### Matching a target substitution energy within tin-doped crystals

Using PBE in CP2K 2026.2, we calculate the substitution energy of 8 tin-doped crystals one by one until one comes within 0.1 eV of -0.6 eV. We start from the change in volume per atom of the candidates, which earlier calculations have already provided.

```
candidate	crystal structure	defect	change in volume (%)
GaInSbAs	P3m1	Sn-doped, cell of 36 atoms	0.020
Hf3Ge2	P4/mbm	Sn-doped, cell of 30 atoms	1.608
NbZn2BiN4	Pm	Sn-doped, −0.75% biaxial strain in the (010) plane, cell of 32 atoms	-0.796
LaPtSb	half-Heusler	Sn-doped, cell of 24 atoms	0.439
Ga3Sb2As	P3m1	Sn-doped, cell of 24 atoms	2.886
Al3As2P	I-4m2	Sn-doped, cell of 30 atoms	1.805
ScInCu2O4	P-3m1	Sn-doped, −1% biaxial strain in the (0001) plane, cell of 32 atoms	0.559
RuAs2	Pnnm	Sn-doped, cell of 24 atoms	2.003
```

Among tin-doped crystals, a larger change in volume per atom has mostly gone together with a higher substitution energy in earlier results, which helps guide the choice here.

Our first calculation is for Sn-doped Ga3Sb2As. The result is 0.8 eV. That is too high, so we pick a crystal with a smaller change in volume per atom next: Sn-doped ScInCu2O4, whose change in volume per atom is 0.559 %. It gives 1.0 eV. Sn-doped ScInCu2O4 does not follow the rule of thumb: its result moved away from the target. So the change in volume per atom is not everything, and we continue. To bring the value down, we choose a crystal with a smaller change in volume per atom, namely Sn-doped NbZn2BiN4 (-0.796 %). The result is -0.6 eV. With -0.6 eV, Sn-doped NbZn2BiN4 is within range of -0.6 eV. The search needed three runs.